Tuning the volume per atom of Cu3N (Pm-3m) by adjusting the isotropic strain

The question here is at which isotropic strain the volume per atom of Cu3N (Pm-3m) reaches 14.10 Å³, within 0.06 Å³. We answer it with LDA calculations in the unnamed plane-wave code. We were able to run the calculations at 0, +0.6, +1.2, +1.8, +2.4 and +3 %, and at no other settings.

The initial setting is 0 %, and it gives 12.88 Å³.
Because a stretched lattice has more volume per atom, a result that is too low tells us which side of the range to try next. We therefore choose +0.6 % and obtain 13.11 Å³.
A straight line through the last two runs reaches the target at about +3.18 %. The nearest available setting is +3 %, which gives 14.07 Å³.
Since this matches the target of 14.10 Å³ within the tolerance, no further runs are needed.

The runs are gathered below in the order they were performed.

| strain (%) | volume per atom (Å³) |
|---|---|
| 0 | 12.88 |
| 0.6 | 13.11 |
| 3 | 14.07 |